Among 12 crystals of space group P2, one with a formation energy of -2.103 eV/atom, within 0.100 eV/atom, is sought. Each candidate gets its own r2SCAN calculation in VASP 6.6.1. Each candidate and its volume per atom, computed earlier:

| candidate | volume per atom (Å³) |
|---|---|
| ZrHfSn2O8 | 12.10 |
| ZrTiVSi6 | 14.41 |
| AlCuMo2O8 | 10.28 |
| AlCuMo2S8 | 17.61 |
| AlGa5SbAs5 | 23.74 |
| ZrHfCoNi3Si4 | 13.43 |
| ZnCd5SeS5 | 24.88 |
| LuScNb2O8 | 12.03 |
| TiNbVSi6 | 13.71 |
| AlCuMo2Se8 | 20.48 |
| LaYTaNbO8 | 13.03 |
| MgCuMo2O8 | 10.82 |

Among crystals of space group P2, a larger volume per atom has mostly gone with a higher formation energy in earlier results, so that guides which candidate to try. A first calculation for ZrHfCoNi3Si4 gives -0.798 eV/atom. Since the value is too high, AlCuMo2O8 is tried next for its smaller volume per atom of 10.28 Å³. It gives -2.182 eV/atom. That matches the target of -2.103 eV/atom within the tolerance. Search done after two runs.